Finding the strain along [11-20] under uniaxial stress at which Nb3V3As2 (R32) reaches a target volume per atom

The aim of this numerical experiment is to find the strain along [11-20] under uniaxial stress at which the volume per atom of Nb3V3As2 (R32) reaches 15.150 Å³, within 0.007 Å³, using PBE calculations in VASP 6.6.1. Runs are available at -0.8, 0, +0.8 and +1.6 % and at no other setting.

A first calculation at 0 % gives a value of 15.196 Å³. As the current result is too high and stretching a crystal usually gives it more volume, the search continues on the side this indicates, with -0.8 %. That run gives 15.149 Å³. The target of 15.150 Å³ is thus met within the tolerance, which concludes the search. An interpolation between the calculated points indicates that the value would equal 15.150 Å³ at roughly -0.783 %.